### Exercise: setting the band gap of CS2 (Pbcn) by changing the pressure

Here the task is to tune the pressure until the band gap of CS2 (Pbcn) is 2.65 eV, within 0.03 eV. The runs are done with LDA in Quantum ESPRESSO. The atomic positions and cell shapes were relaxed with HSE06+D3 first. In this exercise, calculations are limited to 0, 0.5, 1, 1.5 and 2 GPa.

At 0 GPa, the first calculation gives 2.98 eV. Our first run sat at the end of the range of settings, and its value came out too high. Only settings on one side remain, so we try 0.5 GPa next, which gives 2.74 eV. This is an improvement, but not yet enough, so we continue to 1.5 GPa and get 2.44 eV. Fitting a straight line through the last two runs gives about 0.80 GPa for the target. The next run is therefore at 1 GPa, the nearest available setting, and gives 2.57 eV. None of the available settings works. The results for the neighbouring settings 0.5 GPa and 1 GPa lie on either side of 2.65 eV, each outside the tolerance. The best we can offer is 1 GPa, at 2.57 eV. A straight line between the two results gives about 0.76 GPa for the target.